We calculate the work function of 12 films that contain oxygen one after the other with LDA in VASP 6.6.1, until a value lies within 0.1 eV of 3.8 eV. Earlier calculations already provide the mean nearest-neighbour distance for each candidate. These values are:

| candidate | crystal structure | film | mean nearest-neighbour distance (Å) |
|---|---|---|---|
| Ba2IrO4(001) | – | 13 Å, Ba at the surface | 2.189 |
| Bi2TeO2(100) | I4/mmm | 5.9 Å | 2.423 |
| Ti4SO7(110) | – | 13 Å, S at the surface | 1.931 |
| LaRhO3(100) | Pnma | 5.7 Å | 2.044 |
| VO2(100) | P4_2/mnm | 11.3 Å | 1.827 |
| IrWO4(010) | Cmmm | 9.9 Å | 1.948 |
| Li3AlMo2O6(100) | C2/m | 9.0 Å | 1.919 |
| TiO(10-10) | P-62m | 7.1 Å | 1.990 |
| MgZnO2(010) | Cmmm | 3.9 Å | 1.893 |
| Ca2CuCl2O2(100) | I4/mmm | 9.5 Å | 2.250 |
| Cd3CuO4(110) | – | 14 Å, Cu at the surface | 2.051 |
| HfTi2N2O(110) | I4mm | 8.6 Å | 2.068 |

Among films that contain oxygen, a larger mean nearest-neighbour distance has mostly gone with a smaller work function in earlier results, and the search uses this as a guide.

The first candidate is Ti4SO7(110), with a work function of 6.0 eV.

Since the value is above the target, the next candidate has a larger mean nearest-neighbour distance: Ba2IrO4(001) at 2.189 Å, giving 2.4 eV.

A linear estimate from the last two results points to a mean nearest-neighbour distance near 2.089 Å. The closest remaining candidate is HfTi2N2O(110), at 2.068 Å, with 2.7 eV.

Below target, so the search moves to IrWO4(010), with a smaller mean nearest-neighbour distance (1.948 Å), and obtains 5.0 eV.

Linear estimate from the last two results: a mean nearest-neighbour distance of about 2.011 Å. Nearest remaining candidate: TiO(10-10) (1.990 Å). Result: 3.8 eV.

This value matches the target of 3.8 eV within the tolerance, so the search ends with this crystal.